# Finding the biaxial strain in the (010) plane that gives NbW3Se8 (Imm2) a chosen strain normal to the plane

Here we search for the biaxial strain in the (010) plane that gives NbW3Se8 (Imm2) a strain normal to the plane of -0.67 %, to within 0.07 %. The calculations are done with PBE+D3(BJ), using VASP 6.6.1. We cannot choose any setting we like here. The only ones we can run are -2, -1, +1 and +2 %.

The search starts at -2 %, where the result is 0.74 %.

The value so far is too high. We know that a crystal that is stretched in a plane usually gets thinner across it, so the next setting should lie on the side this points to. We try -1 %, which gives 0.36 %.

If we draw a straight line through the last two results, it meets the target at roughly +1.7 %. We take the closest available setting, +2 %, and get -0.71 %.

Because this is within the tolerance, the search is finished after three runs.